## Choosing the biaxial strain in the (010) plane that gives TaWN2 (Pmm2) its target minimum optical phonon frequency

Which biaxial strain in the (010) plane gives TaWN2 (Pmm2) a minimum optical phonon frequency of 137.25 cm⁻¹, within 0.80 cm⁻¹? Runs with PBEsol in the unnamed code settle this. Restrict the search to -0.5, 0, +0.5 and +1 %, since these are the only settings at which runs can be carried out.

We start at 0 % and obtain 142.60 cm⁻¹. The value is above the target. With a single run the direction is unknown, so we try +1 %, which gives 131.59 cm⁻¹. A straight line through the last two runs reaches the target at about +0.49 %. The nearest available setting is +0.5 %, which gives 137.21 cm⁻¹. This falls within the tolerance, which ends the search.